The mean nearest-neighbour distance of CuAg5As2S8 (C2) was calculated with VASP at the r2SCAN level for several values of the pressure, until a value of 2.3088 Å was reached within 0.0010 Å. Runs can be performed only at the settings 0, 0.5, 1, 1.5 and 2 GPa, and no intermediate values are accessible.

A first run at 0 GPa gave 2.3117 Å.

The value obtained so far was too high. Since pressure usually brings the atoms closer together, the search moved to 0.5 GPa, which gave 2.3069 Å. Although the target of 2.3088 Å is bracketed by the results for the neighbouring settings 0 GPa and 0.5 GPa, both deviate from it by more than the tolerance. The best agreement is found for 0.5 GPa, with 2.3069 Å. By linear interpolation, the target would be reached at roughly 0.30 GPa.